At what thickness of a film with (010) faces does Ta3CN2 (Amm2) reach a density of states near the Fermi level of 0.365 states/eV per atom, to within 0.008 states/eV per atom? I run PBE calculations in SIESTA to answer that. Before these calculations, PBEsol serves to relax the crystal structures. I can run the calculations at 4.6, 9.2, 13.7 and 18.3 Å and at no other settings.

The first run, at 18.3 Å, gives 0.347 states/eV per atom. A value below the target came from the very first run, which used an extreme setting. Only the settings on the opposite side are left, and 9.2 Å is tried next, giving 0.477 states/eV per atom. The results at 9.2 Å and 18.3 Å lie on either side of the target, so 13.7 Å is next. It gives 0.367 states/eV per atom. This meets the target 0.365 states/eV per atom within the tolerance, so no further runs are needed.